**Films with (010) faces screened for a target ionisation energy**

The question addressed here is which of 14 films with (010) faces reaches an ionisation energy of 4.669 eV, with a tolerance of 0.100 eV. It is answered by calculating the ionisation energy with r2SCAN in VASP, candidate by candidate.

The mean nearest-neighbour distance of each candidate is known from earlier calculations and is listed below.

<table>
<tr><th>candidate</th><th>crystal structure</th><th>film</th><th>mean nearest-neighbour distance (Å)</th></tr>
<tr><td>GaAlSb2(010)</td><td>Pmc2_1</td><td>15.0 Å</td><td>2.646</td></tr>
<tr><td>ZnCu2GeSe2S2(010)</td><td>Pmn2_1</td><td>13.2 Å</td><td>2.288</td></tr>
<tr><td>ZrGeO4(010)</td><td>P2_1/c</td><td>9.3 Å</td><td>1.866</td></tr>
<tr><td>ZrTiO4(010)</td><td>P2_1/m</td><td>7.7 Å</td><td>1.862</td></tr>
<tr><td>GaIn2Sb3(010)</td><td>Imm2</td><td>6.8 Å</td><td>2.748</td></tr>
<tr><td>Zn5HgTe6(010)</td><td>Cm</td><td>6.5 Å</td><td>2.623</td></tr>
<tr><td>AlInBSb3(010)</td><td>Cm</td><td>6.2 Å</td><td>2.443</td></tr>
<tr><td>AlIn2P3(010)</td><td>Cc</td><td>7.0 Å</td><td>2.397</td></tr>
<tr><td>GaAlAs2(010)</td><td>Cm</td><td>10.0 Å</td><td>2.431</td></tr>
<tr><td>In3SbAsP(010)</td><td>Imm2</td><td>4.4 Å</td><td>2.579</td></tr>
<tr><td>Ag2SO4(010)</td><td>Fddd</td><td>5.7 Å</td><td>1.729</td></tr>
<tr><td>InI(010)</td><td>Cmcm</td><td>6.2 Å</td><td>3.191</td></tr>
<tr><td>PbCl2(010)</td><td>Pnma</td><td>6.7 Å</td><td>2.811</td></tr>
<tr><td>Ga4Sb3As(010)</td><td>Cm</td><td>4.3 Å</td><td>2.511</td></tr>
</table>

The search is guided by earlier results for films with (010) faces: in these, a larger mean nearest-neighbour distance is mostly accompanied by a lower ionisation energy.

For the first candidate, GaAlSb2(010), the calculation yields 4.821 eV.

Too high, so GaIn2Sb3(010) is tried next, with a larger mean nearest-neighbour distance of 2.748 Å. Its result is 4.677 eV.

The result is within the tolerance, and the search ends with this crystal.